Selecting among crystals of four elements by effective hole mass

The search asks which of 10 crystals of four elements has an effective hole mass of 0.62 mₑ, within 0.03 mₑ. The effective hole mass is calculated with rev-vdW-DF2 in VASP 6.6.1, one candidate at a time. For each candidate, the band gap is already available from earlier calculations and is collected in the table that follows.

| candidate | structure | band gap (eV) |
|---|---|---|
| ZrPt2SnS8 | P2 | 1.2 |
| Al2B4P3N3 | Amm2 | 0.6 |
| WMo3Te6Se2 | Cm | 0.7 |
| ZnPbSeS | P6_3mc | 0.6 |
| Al2B4As3N3 | Amm2 | 0.5 |
| AlB4As2N3 | Cm | 0.5 |
| AuBiNF | P3m1 | 0.6 |
| Mo4Te2Se3S3 | Pm | 0.7 |
| PdPtSe3S | P2_1 | 0.3 |
| WSiP2O8 | Pm | 1.0 |

In earlier results for crystals of four elements, a larger effective hole mass mostly appears together with a larger band gap, and the search used this relation to decide which candidates to calculate.

Calculating WMo3Te6Se2 first yields an effective hole mass of 1.99 mₑ. The result is too high. A crystal with a smaller band gap is chosen next, namely Al2B4As3N3, with 0.5 eV, and the calculation gives 0.54 mₑ. To bring the value up, the search turns to Al2B4P3N3, which has a larger band gap of 0.6 eV. Its result is 0.60 mₑ. That result matches the target of 0.62 mₑ, so this crystal is the one that was sought.